The aim is to find the shear strain between [001] and [110] at which the mean nearest-neighbour distance of IrRu (P4/mmm) comes to 2.7005 Å, within 0.0010 Å. Calculations with MACE-MPA-0 in MACE 0.3.16 are used for this. Runs may be made at 0, +0.75, +1.5 and +2.25 %. No other settings are possible.

At 0 %, the first calculation yields 2.7136 Å. The first value, obtained at the extreme setting, exceeds the target. Only one side is left open, and the next run, with +0.75 %, gives 2.7103 Å. Going further in the same direction, to +1.5 %, gives 2.7001 Å. This is within the tolerance, and the search ends here. By interpolation between the runs, the exact value of 2.7005 Å corresponds to about +1.471 %.